### Search among crystals that contain phosphorus for a target volume per atom

The question addressed was which of 13 crystals that contain phosphorus would have a volume per atom of 23.58 Å³ with a tolerance of 0.30 Å³. Calculations with PET-OMAD-S in UPET were performed on one candidate at a time. Values of the mean atomic mass, already known for every candidate, are given in the table below.

```
candidate           mean atomic mass (u)
AlGa2In2As3P2 (Cm)                 68.28
WBiP (Pmn2_1)                     141.26
Nb2Cd3Sb3P (R3m)                  102.14
Al2SbP (R-3m)                      51.67
LaSc3P4 (Pm-3m)                    49.71
AlGa4In3P8 (Pm)                    56.13
Al6SbAs3P2 (Cm)                    47.53
Mg2CuAsP (P3m1)                    43.61
Al5As2P3 (I-4m2)                   37.77
Li2ZnCdP2 (R3m)                    42.27
Al2Ga3P5 (Cm)                      41.80
Al4SbAs2P (Pmm2)                   51.31
In5AsP4 (I-4m2)                    77.29
```

Among crystals that contain phosphorus, a higher mean atomic mass had been found mostly to go with a larger volume per atom in earlier results. The search made use of this trend.

For Al5As2P3, the first candidate, the calculated volume per atom was 21.39 Å³. Being too low, the result led to the choice of AlGa4In3P8, a crystal with a higher mean atomic mass of 56.13 u, which yielded 22.08 Å³. A linear estimate based on the last two results gave a mean atomic mass of about 96.04 u. The candidate Nb2Cd3Sb3P, with 102.14 u, was closest and resulted in 26.11 Å³. A straight line through the last two results put the target at a mean atomic mass of about 73.26 u. Of the candidates left, In5AsP4 came nearest, at 77.29 u, and it gave 25.96 Å³. As the value exceeded the target, the next candidate was AlGa2In2As3P2, whose mean atomic mass was lower at 68.28 u. The result was 23.72 Å³. The crystal was therefore the one sought, and the search concluded.